# Finding a crystal with a chosen minimum direct gap among crystals that contain arsenic

Here we ask which of 14 crystals that contain arsenic comes within 0.09 eV of a minimum direct gap of 1.12 eV. Calculations with LDA in ABINIT 10.8.3 are run for one candidate after another. Before these calculations, all structures were relaxed with PBEsol.

For every candidate, the mean atomic mass is known in advance and listed below.

```
candidate,mean atomic mass (u)
NaAsF4 (Cmcm),29.0
GaAl3As4 (P-43m),56.3
Al3AsP2 (P3m1),36.3
AlBAs2 (P-4m2),46.9
Ga2AsP (P3m1),61.3
GaAlAs2 (I-42d),61.6
LiAsO3 (R-3c),26.0
Al3InAs4 (P-43m),61.9
AlInAs2 (P-4m2),72.9
AlGa2SbAs2 (I-4m2),73.0
PtAs2 (Pa-3),115.0
Al4SbAs3 (P3m1),56.8
Al4SbAsP2 (Pmm2),45.8
Na3AsS4 (P-43m),34.0
```

Among crystals that contain arsenic, a higher mean atomic mass usually goes with a smaller minimum direct gap, according to earlier results. This helps us decide which candidate to try next.

First up is AlGa2SbAs2. Its minimum direct gap is 0.15 eV. The result is below the target. We therefore move to a lower mean atomic mass and try GaAl3As4 (56.3 u), which gives 1.13 eV. With that, this crystal meets the target of 1.12 eV, and no further candidates need checking.